This search looks for the pressure that brings the lattice parameter b of HfNiSi2 (Pmma) to 3.520 Å within 0.003 Å, using UPET with PET-MAD-S 1.6. You can choose from 0, 3, 6 and 12 GPa. Other settings cannot be run.

Our first setting is 0 GPa, which gives 3.539 Å. The result so far is too high. Since pressure usually shortens the lattice parameters, the next run moves to 6 GPa, which gives 3.508 Å. A straight line through the last two runs reaches the target at about 3.7 GPa. The nearest available setting is 3 GPa, which gives 3.521 Å. This is within the tolerance of the target, so the search stops here.